The search covers 13 crystals that contain germanium, looking for one with an effective electron mass of 1.394 mₑ, within 0.040 mₑ. Each candidate is calculated separately with MS2 in VASP. Before these calculations, the crystal structures were relaxed with r2SCAN.

Each candidate's band gap has been calculated before. The values are as follows.

```
candidate,band gap (eV)
Hf2SiGeO8 (I-4),4.9
Li4SiGeS6 (P1),3.2
Sr2Ge (Pnma),0.6
SiGeSn2O8 (I-4),2.1
Ag4SiGeS6 (P1),1.2
Si5GeN8 (Pm),4.5
ZrHf2GeO8 (C2/m),2.7
ZrSi4Ge2SnO16 (Cm),3.0
Cu4SiGeS6 (P1),0.7
Si4GeSnO12 (C2),4.2
Zn2SiGeP4 (Pc),1.5
Si3Ge3N8 (P31c),3.9
Y2Ge2O7 (C2/m),4.4
```

Earlier results for crystals that contain germanium show that those with a larger band gap mostly have a larger effective electron mass. This guides the choice of the next candidate.

For Cu4SiGeS6, the first candidate, the result is 0.206 mₑ. The result lies below the target. We move to a crystal with a larger band gap, Hf2SiGeO8 (4.9 eV), and get 1.397 mₑ. This is the crystal the search was looking for, found after two runs.